For In3Cu5O4 (C2/m), the pressure giving a density of states near the Fermi level of 0.117 states/eV per atom within 0.009 states/eV per atom is located with PBE calculations in VASP. Computations were restricted to 0, 5, 10, 15 and 20 GPa.

Starting at 5 GPa, the result is 0.143 states/eV per atom.

The value is too high. Since a single run gives no direction, a second run follows at 0 GPa, giving 0.097 states/eV per atom. Between the neighbouring settings 0 GPa and 5 GPa the result passes the target of 0.117 states/eV per atom, yet neither run is within tolerance. The nearest result is 0.097 states/eV per atom, from 0 GPa. Interpolating linearly gives about 2.2 GPa for the target.